This part of the data set asks which of 8 films that contain silver has an electron affinity of 3.558 eV, within 0.070 eV. The electron affinity is calculated for one candidate at a time with r2SCAN in VASP. All crystal structures in this set come from an earlier relaxation with PBEsol. Previous calculations provide the band gap of each candidate. They are summarised in the table below.

| candidate | crystal structure | film | band gap (eV) |
|---|---|---|---|
| Li3AgPCl(11-20) | R3m | 14.2 Å | 1.8 |
| CsAgCl2(001) | – | 11 Å, Ag at the surface | 3.3 |
| Ag2O(111) | – | 11 Å, O at the surface | 0.6 |
| AlAgSeS(010) | Cc | 12.2 Å | 2.1 |
| Na3Ag2Cl5(001) | – | 14 Å, Ag at the surface | 2.3 |
| Ag8SeO3(111) | – | 11 Å, Se at the surface | 0.9 |
| AgBiPI(11-20) | R3m | 8.1 Å | 0.9 |
| LiZn2AgP2(110) | – | 8 Å, Ag at the surface | 0.8 |

Within films that contain silver, previous results show an opposite trend between the two properties: as the band gap increases, the electron affinity mostly decreases. The next candidate is chosen with this in mind.

For the first candidate, Ag8SeO3(111), the calculation gives 4.365 eV.

That is above the target. The next candidate therefore has a larger band gap: AlAgSeS(010), at 2.1 eV, which gives 3.878 eV.

To bring the result down, the search picks a crystal with a larger band gap: Na3Ag2Cl5(001) (2.3 eV). It gives 3.705 eV.

Too high, so the next choice is CsAgCl2(001), whose band gap is larger (3.3 eV). The result is 2.260 eV.

The search ends here without a match. Judging by the results so far and by the rule that guided the search, the wanted crystal should have a band gap between 2.3 eV and 3.3 eV, but none of the untried candidates lies in that range. The closest result was that of Na3Ag2Cl5(001), at 3.705 eV.